Target minimum direct gap: a search among crystals of three elements

Target: a minimum direct gap of 1.4 eV, within 0.2 eV, among 11 crystals of three elements. Candidates are calculated sequentially with r2SCAN+D3(BJ) in GPAW. The crystal structures were relaxed beforehand with PBE. Below, the candidates are listed together with their mean atomic mass, which is known beforehand.

| candidate | structure | mean atomic mass (u) |
|---|---|---|
| CsPbF3 | Amm2 | 79.42 |
| BaLiF3 | cubic perovskite | 40.25 |
| Cd4SeS3 | Cm | 78.10 |
| ZnIn2Se4 | I-4 | 87.27 |
| ZnSiN2 | Pna2_1 | 30.37 |
| ZnHgSe2 | P3m1 | 105.98 |
| Si2GeO6 | C222 | 24.98 |
| CsPbF3 | cubic perovskite | 79.42 |
| ZnHgS2 | P3m1 | 82.52 |
| NaLiO | half-Heusler | 15.31 |
| KNa2S3 | Amm2 | 30.21 |

Earlier results for crystals of three elements show that those with a higher mean atomic mass mostly have a smaller minimum direct gap, and this guides the choice of the next candidate.

We begin with ZnHgS2, which gives 0.8 eV. The result lies below the target. We therefore move to a lower mean atomic mass and try Cd4SeS3 (78.10 u), which gives 1.3 eV. This crystal meets the target of 1.4 eV, which concludes the search after two runs.